Which strain along [100] under uniaxial stress puts the minimum direct gap of Ga3B3AsN5 (Cm) at 1.360 eV, within 0.008 eV? Calculations with HSE06@PBE in GPAW settle it. All structures had been relaxed with PBEsol before these runs. Runs are only available at 0, +0.8, +1.6 and +2.4 %.

Starting at +0.8 %: 1.468 eV. That is too high, and one run doesn't tell which way to go, so I tried 0 %: 1.524 eV.

A linear estimate from the last two runs points to about +2.34 %, so I ran the nearest setting, +2.4 %: 1.354 eV. That is within the tolerance, so the search stops here.